We have 11 crystals that contain magnesium and want the one whose minimum direct gap is 2.647 eV, give or take 0.100 eV. Each candidate is calculated separately with mBJ in VASP. Before these calculations, the structures had been relaxed with a different method, PBEsol.

For each candidate the mean atomic mass is already available:

| candidate | structure | mean atomic mass (u) |
|---|---|---|
| Mg2Si | antifluorite | 25.56 |
| MgGeN2 | R-3m | 31.24 |
| Mg2ZnO3 | P-3m1 | 27.00 |
| MgCdTe2 | I-42d | 97.98 |
| MgSe | wurtzite | 51.64 |
| MgZnW2O8 | P2 | 48.78 |
| Mg2ZnCdO4 | P4mm | 36.30 |
| Mg2HgO3 | P-3m1 | 49.53 |
| MgSiO3 | R-3 | 20.08 |
| MgHgSe2 | P3m1 | 95.71 |
| MgTiO3 | R3c | 24.03 |

Looking at earlier results for crystals that contain magnesium, the ones with a higher mean atomic mass mostly show a smaller minimum direct gap, so the mean atomic mass serves as a guide in the choice.

The calculation for MgSiO3, the first candidate, gives 8.111 eV. To bring the value down, the next candidate needs a higher mean atomic mass. That is MgCdTe2, with 97.98 u, which gives 2.633 eV. So this crystal is the one, found after two runs.